### Selection by band gap among films that contain aluminium

Which of 12 films that contain aluminium has a band gap of 2.336 eV, within 0.090 eV? The band gap is calculated with PBEsol in Quantum ESPRESSO 7.5, one candidate at a time. Values of mean nearest-neighbour distance for the candidates, taken from earlier calculations:

```json
[
  {"candidate": "Sc3Al2N5(100)", "crystal structure": "C2/m", "film": "8.8 Å", "mean nearest-neighbour distance (Å)": 1.99},
  {"candidate": "ScVAl2(110)", "crystal structure": "Pmmm", "film": "9.1 Å", "mean nearest-neighbour distance (Å)": 2.62},
  {"candidate": "SrAl2(11-20)", "crystal structure": "P6/mmm", "film": "11.6 Å", "mean nearest-neighbour distance (Å)": 2.90},
  {"candidate": "Sc3AlInN5(010)", "crystal structure": "Imm2", "film": "4.5 Å", "mean nearest-neighbour distance (Å)": 2.13},
  {"candidate": "Al2Pt(311)", "crystal structure": "antifluorite", "film": "10.7 Å", "mean nearest-neighbour distance (Å)": 2.49},
  {"candidate": "AlIn2SbP2(010)", "crystal structure": "Imm2", "film": "8.5 Å", "mean nearest-neighbour distance (Å)": 2.51},
  {"candidate": "AlGaInP3(11-20)", "crystal structure": "P3m1", "film": "5.9 Å", "mean nearest-neighbour distance (Å)": 2.37},
  {"candidate": "Al3Ru2(001)", "crystal structure": "–", "film": "7 Å, Al at the surface", "mean nearest-neighbour distance (Å)": 2.51},
  {"candidate": "Li2AlGaO4(010)", "crystal structure": "C2/m", "film": "5.7 Å", "mean nearest-neighbour distance (Å)": 1.87},
  {"candidate": "MnAlGe(100)", "crystal structure": "P4/nmm", "film": "7.7 Å", "mean nearest-neighbour distance (Å)": 2.48},
  {"candidate": "AlGaB2N4(11-20)", "crystal structure": "P3m1", "film": "4.3 Å", "mean nearest-neighbour distance (Å)": 1.58},
  {"candidate": "Al3Ga2P4N(010)", "crystal structure": "Cm", "film": "3.7 Å", "mean nearest-neighbour distance (Å)": 2.10}
]
```

In earlier results for films that contain aluminium, the band gap is mostly smaller where the mean nearest-neighbour distance is larger. Candidates are chosen accordingly.

1. The search starts with ScVAl2(110), whose band gap comes out as 0.000 eV.
2. To bring the value up, Li2AlGaO4(010) with a smaller mean nearest-neighbour distance (1.87 Å) is calculated next: 3.083 eV.
3. A linear estimate from the last two results places the target near a mean nearest-neighbour distance of 2.05 Å. The closest remaining candidate is Al3Ga2P4N(010), at 2.10 Å, giving 2.282 eV.

The value falls inside the tolerance, so the search stops with this crystal.